Using VASP 6.6.1 with PBEsol, we search for the pressure at which the minimum direct gap of LiInO2 (I4_1/amd) equals 2.92 eV within 0.03 eV. The set of available settings is limited to 0, 5, 10 and 20 GPa.

We start at 0 GPa, which gives 2.54 eV.

At the extreme setting the value is too low. With no setting further out to try, the search has to continue on the opposite side, and 10 GPa is the next candidate. Its result is 2.90 eV. As this falls within the tolerance, we stop the search, having made two runs in total.